Worked example: choosing among crystals that contain indium by minimum direct gap

Using PBE calculations in VASP, one crystal at a time, we look among 13 crystals that contain indium for a minimum direct gap of 0.38 eV, within 0.09 eV. The calculations were done on structures relaxed beforehand with a separate method, PBEsol.

For each candidate we already know the mean atomic mass, as shown in the following table.

```
candidate          mean atomic mass (u)
LaScIn2O6 (R32)                    51.0
VInC2 (R3m)                        47.4
Sc2AlInN4 (R-3m)                   36.0
ZnIn2Se4 (spinel)                  87.3
Sc2AlInN4 (Pmmm)                   36.0
ScAl4InN6 (Cm)                     29.3
GaInP2 (P3m1)                      61.6
AlGaIn2O6 (R3)                     42.2
Al3InN4 (C2/m)                     31.5
YSc2In2N5 (R-3m)                   47.8
ScAlGa2In2N6 (Cm)                  43.8
AlInP2 (R3m)                       50.9
Sc2InN3 (P-3m1)                    41.1
```

Earlier results for crystals that contain indium show that mean atomic mass and minimum direct gap mostly move in opposite directions, so that a higher mean atomic mass tends to go with a smaller value of minimum direct gap. We use this to guide the choice among the candidates.

First we calculate AlGaIn2O6 and obtain a minimum direct gap of 2.40 eV. The value lies above the target, so the next candidate should have a higher mean atomic mass. We take ZnIn2Se4, with 87.3 u, and obtain 0.39 eV. This crystal is therefore the one we were looking for.